For BaSnO3 (cubic perovskite), we look for the share of Ba replaced by Sr that brings the lattice parameter a to 4.1780 Å, within 0.0030 Å. The runs are done with PBE in VASP. Runs can only be done at 0, 33.3, 66.7 and 100 %. Nothing in between is available.

Starting at 66.7 %, the calculation returns 4.1345 Å. This is too low, and a single run does not show which way to go. A second run at 33.3 % gives 4.1565 Å. A straight line through the two latest runs crosses the target at about 1 %. The run at 0 %, nearest to this, gives 4.1788 Å. This lies within the tolerance, and the search ends.